For Si2Ge3PbN8 (Pm), we ask which strain along [010] under uniaxial stress gives a minimum direct gap of 1.176 eV, with a tolerance of 0.008 eV, and answer it with PW91 runs in SIESTA 5.4.2. All structures had been relaxed with PBE before these calculations. Runs can be performed at -3.6, -2.4, -1.2 and 0 %, but not at any intermediate setting.

We start at 0 %, which gives 1.271 eV. A value that is too high at an end setting leaves only one direction open. Moving that way, we try -2.4 % next and find 1.172 eV. The result falls within the tolerance, and no further runs are needed.